We determine the biaxial strain in the (001) plane at which the volume per atom of NbAs (I4_1md) reaches 17.601 Å³ to within 0.040 Å³, using PBEsol calculations in VASP. The search is restricted to the discrete settings -2.4, -1.2, 0, +1.2 and +2.4 %.

The first calculation, at -1.2 %, gives 16.976 Å³.
The result to date is too low. It is established that stretching a crystal usually gives it more volume, so the search continues with +1.2 %, for which a value of 17.358 Å³ is obtained.
A linear estimate from the two latest runs gives approximately +2.7 %. Running at the nearest available setting, +2.4 %, yields 17.589 Å³.
Agreement with 17.601 Å³ is thus achieved within the tolerance, concluding the search after three runs.